The question here is at which biaxial strain in the (100) plane the band gap of Na2CO3 (C2/m) reaches 5.44 eV, within 0.01 eV, and we answer it with HSE06@PBE calculations in GPAW. Before any of this, the structures had been relaxed with a different method, PBE. Now, runs can be done at 0, +1.2, +2.4 and +3.6 %, but not at any other setting.

First we try +1.2 %. That gives 5.59 eV. That's above the target. Since one run can't tell us the direction, we add a run at +2.4 %, which gives 5.52 eV.

A straight line through the last two runs reaches the target at about +3.8 %. The nearest setting we can use is +3.6 %, and it gives 5.43 eV. That is within the tolerance of the target, so the search stops here.